My question here is simple: what biaxial strain in the (0001) plane brings the density of MoSe2 (R3m) to 7.409 g/cm³, give or take 0.010 g/cm³? To find out, I ran LDA calculations in GPAW. Only the following settings could be computed: -1.5, -0.75, 0, +0.75 and +1.5 %.

I started at 0 % and got 7.276 g/cm³. So far the value was too low. It is well established that stretching a crystal usually lowers its density, so the next setting to try was -0.75 %, and it gave 7.343 g/cm³. By a straight line through the last two points, the target should lie around -1.49 %. At -1.5 %, the nearest setting, the result is 7.412 g/cm³. Since this is within the tolerance, there was no need for another run.